# Search for the share of Ga replaced by Al at which GaInN2 (P3m1) reaches a given mean nearest-neighbour distance

For GaInN2 (P3m1), the share of Ga replaced by Al is varied until the mean nearest-neighbour distance comes to 1.9534 Å within 0.0020 Å. Runs use the unnamed code with PBEsol. Each run must use one of the following settings: 0, 33.3, 66.7 and 100 %.

At 33.3 %, the first calculation gives 1.9687 Å. To find the direction from a result that is too high, a second run is made at 0 %, giving 1.9934 Å. A straight line through the last two runs reaches the target at about 54 %. The nearest available setting, 66.7 %, gives 1.9601 Å. The last step went the right way but not far enough, so the next run is at 100 %, further on. It gives 1.9530 Å. That is close enough to 1.9534 Å, and no further runs are made.